This search finds the shear strain between [110] and [001] that brings the mean nearest-neighbour distance of BP (zinc blende) to 1.940 Å, with a tolerance of 0.001 Å. All runs were done with r2SCANh in VASP. For this question, the choice is limited to 0, +1.5, +3 and +4.5 %, since those are the only settings at which runs are possible.

A first calculation at 0 % returns 1.959 Å.

Starting from an extreme setting, the first result was too high. Settings on that side are exhausted by definition, so we move inward to +3 %. The result there is 1.940 Å. This is acceptably close to the target of 1.940 Å, so the search is complete.